Among 12 crystals that contain vanadium, one with a formation energy of -1.06 eV/atom, within 0.10 eV/atom, is sought. Each candidate gets a separate r2SCAN+D3(BJ)-ATM calculation in the unnamed code.

Each candidate's mean atomic mass is known in advance and listed below.

```json
[
  {"candidate": "YV2InO8", "structure": "I-4", "mean atomic mass (u)": 36.13},
  {"candidate": "ZrTi2VSi4", "structure": "Pmmm", "mean atomic mass (u)": 43.78},
  {"candidate": "V2Pd3S8", "structure": "P-3m1", "mean atomic mass (u)": 52.12},
  {"candidate": "VWS4", "structure": "C2/m", "mean atomic mass (u)": 60.50},
  {"candidate": "YV2GaO8", "structure": "I-4", "mean atomic mass (u)": 32.38},
  {"candidate": "V2O5", "structure": "C2/m", "mean atomic mass (u)": 25.98},
  {"candidate": "NbV3N4", "structure": "P4/mmm", "mean atomic mass (u)": 37.72},
  {"candidate": "VPO4", "structure": "Cmcm", "mean atomic mass (u)": 24.32},
  {"candidate": "HfTiV2O8", "structure": "Imm2", "mean atomic mass (u)": 38.02},
  {"candidate": "YScV2O8", "structure": "I-4", "mean atomic mass (u)": 30.31},
  {"candidate": "V8Au", "structure": "I4/mmm", "mean atomic mass (u)": 67.17},
  {"candidate": "BiVO4", "structure": "I4_1/a", "mean atomic mass (u)": 53.99}
]
```

The choice draws on earlier results for crystals that contain vanadium: there, a higher mean atomic mass usually comes with a higher formation energy.

First calculated is BiVO4: -2.14 eV/atom. A higher mean atomic mass should raise the result, so V8Au (67.17 u) follows and gives -0.06 eV/atom. By a linear estimate from the last two results, the target lies near a mean atomic mass of 60.83 u. The closest candidate left is VWS4 (60.50 u), which yields -1.03 eV/atom. With this result, the crystal sought is found after three runs.